**Searching crystals of space group P-6m2 that contain silicon for a chosen density of states near the Fermi level**

Among 11 crystals of space group P-6m2 that contain silicon, we calculate the density of states near the Fermi level of one candidate at a time with PBE in the unnamed plane-wave code, looking for one within 0.020 states/eV per atom of 0.672 states/eV per atom.

Previous calculations provide a starting point: the volume per atom of each candidate, shown here.

```json
[
  {"candidate": "TiPdRu2Si2", "volume per atom (Å³)": 14.09},
  {"candidate": "Ir4SiGe", "volume per atom (Å³)": 14.31},
  {"candidate": "Pd2Pt2SiGe", "volume per atom (Å³)": 15.03},
  {"candidate": "HfWSi2", "volume per atom (Å³)": 16.45},
  {"candidate": "Pd4SiGe", "volume per atom (Å³)": 14.88},
  {"candidate": "CoPdRu2Si2", "volume per atom (Å³)": 13.01},
  {"candidate": "Co4SiGe", "volume per atom (Å³)": 11.12},
  {"candidate": "NiPdRu2Si2", "volume per atom (Å³)": 13.05},
  {"candidate": "PdPtRu2Si2", "volume per atom (Å³)": 13.90},
  {"candidate": "TiWSi2", "volume per atom (Å³)": 15.00},
  {"candidate": "SiSn", "volume per atom (Å³)": 27.55}
]
```

Previous results give us a rule of thumb for crystals of space group P-6m2 that contain silicon. When their volume per atom is larger, their density of states near the Fermi level is mostly lower, and this guides the choice.

1. Our first calculation, for Pd2Pt2SiGe, gives 0.600 states/eV per atom.
2. That is too low, so the next pick has a smaller volume per atom: PdPtRu2Si2, at 13.90 Å³. It gives 0.661 states/eV per atom.

This crystal fits the target of 0.672 states/eV per atom, and the search ends here.